The runs below seek the biaxial strain in the (0001) plane at which BiTeCl (P6_3mc) has a band gap of 0.90 eV, within 0.01 eV. All of them were carried out with PBEsol+D3(BJ) in GPAW. Structural relaxation was done in a separate, earlier step with PBE+D3(BJ), and the values here were computed on the resulting structures. Because runs are possible only at 0, +1.5, +3 and +4.5 %, any setting outside this list lies beyond what the data set can address.

At 0 %, the starting point, the calculation yields 1.13 eV. The search began at one end of the settings, where the result turned out too high. Only one direction was left open after that, and the following run, at +3 %, gave 0.92 eV. Since the last change helped but did not go far enough, the next calculation is placed at +4.5 %, beyond the previous setting. It gives 0.87 eV. No available setting gives a result within the tolerance of the target. The two neighbouring settings +3 % and +4.5 % bracket 0.90 eV, and the closer of them, +3 %, gives 0.92 eV. A straight line between their results would reach the target at about +3.6 %.